At which thickness of a film with (11-20) faces does the work function of HfTaN2 (P-6m2) reach 3.544 eV, within 0.008 eV? Calculations with PBE in SIESTA answer this question. At present, runs can be set up at 4.6, 6.1, 7.6 and 9.1 Å only.

A first run at 9.1 Å results in 3.603 eV. A value that is too high, from a first run at an extreme setting, leaves settings on one side only. Next in line was 7.6 Å, which gave 3.602 eV. The last step went the right way but not far enough, so the next run is at 4.6 Å, further on. It gives 3.445 eV. At 6.1 Å, between 4.6 Å and 7.6 Å, where the target is bracketed, the value is 3.547 eV. The target of 3.544 eV is met within the tolerance, and no further runs are needed.